This section seeks the biaxial strain in the (111) plane for which C (diamond) attains a density of 3.493 g/cm³, allowing a deviation of 0.010 g/cm³. The density is calculated with PET-OMat-S+D3(BJ) using UPET 0.3.1. Runs were possible at -1.5, -0.75, 0, +0.75 and +1.5 % only, and the discussion below is confined to these settings.

A first run is made at 0 %, yielding 3.540 g/cm³. At +0.75 %, the calculation gives 3.490 g/cm³. This setting was selected because the preceding value was too high and because stretching a crystal usually lowers its density. The result agrees with the target of 3.493 g/cm³ to within the tolerance, so no further runs are required.